Among 10 crystals of space group P3m1, the search looks for one with an elastic constant C33 of 414.59 GPa (within 10.00 GPa). Each candidate is calculated separately with PET-OMat-S in UPET.

Previous calculations provide the volume per atom of each candidate. They are summarised in the table below.

```
candidate,volume per atom (Å³)
WGeC2,12.789
Hf4PtSnC4,17.696
GaAlAs2,23.672
MgPbTeSe,37.564
MgHgS2,24.972
TiV2MoN4,9.273
CaAl2SiPb,24.699
NiWMo,14.577
Zn2Hg2SeS3,24.348
CuAg2Sn,18.587
```

Among crystals of space group P3m1, earlier results suggest that the elastic constant C33 mostly falls as the volume per atom rises. The search uses this to choose the next candidate.

The first candidate is Hf4PtSnC4, and its elastic constant C33 comes out as 194.42 GPa. That is below the target. The next candidate therefore has a smaller volume per atom: TiV2MoN4, at 9.273 Å³, which gives 758.68 GPa. By a linear estimate from the last two results, the target corresponds to a volume per atom near 14.409 Å³. The closest remaining candidate is NiWMo (14.577 Å³), which yields 417.20 GPa. With this result the search is complete. It took three runs in total.